Data on crystals that contain magnesium: selection by band gap

Which of 11 crystals that contain magnesium has a band gap of 0.830 eV, within 0.060 eV? The band gap is calculated for one candidate at a time, with WC in Elk. The crystal structures had been relaxed with PBEsol before these calculations. The candidates are listed below together with their known mean atomic mass.

```
candidate          structure  mean atomic mass (u)
MgCdS2                  P3m1                  50.2
MgZnO2                P4/mmm                  30.4
Na2MgSeS          I2_12_12_1                  36.3
KMgF3       cubic perovskite                  24.1
MgTe               NiAs type                  76.0
MgZnO2                 P-6m2                  30.4
MgZnSe2                 P3m1                  61.9
LiMgAs          half-Heusler                  35.4
MgZnSe2                  R3m                  61.9
MgCdSe2                 P3m1                  73.7
MgCd2Te2Se              P3m1                  97.2
```

Among crystals that contain magnesium, a higher mean atomic mass has mostly been found together with a smaller band gap in earlier results, and the selection was guided accordingly.

The calculation for the first candidate, MgCdS2, yields 1.869 eV. The last value lies above the target. Moving to a higher mean atomic mass, MgZnSe2 (P3m1) (61.9 u) is calculated, and 1.528 eV is obtained. With the result too high, MgCdSe2 is taken next, as its mean atomic mass of 73.7 u is higher. It gives 1.262 eV. A straight line through the last two results puts the target at a mean atomic mass of about 92.9 u. Of the remaining candidates, MgCd2Te2Se comes closest with 97.2 u, and it gives 0.804 eV. The target 0.830 eV is thereby met, so this crystal was taken as the one looked for.